Y (hcp): pressure required for a target density of states near the Fermi level

Calculations with PW91 in SIESTA 5.4.2 determine at which pressure the density of states near the Fermi level of Y (hcp) reaches 1.92 states/eV per atom within 0.01 states/eV per atom. Computations were restricted to 0, 1.5, 3 and 4.5 GPa.

We start at 0 GPa, which gives 1.99 states/eV per atom.

With the first run at an end of the range and its value too high, the remaining candidates all lie on one side. 3 GPa comes next and yields 1.92 states/eV per atom.

This is within tolerance of the target, and the search ends.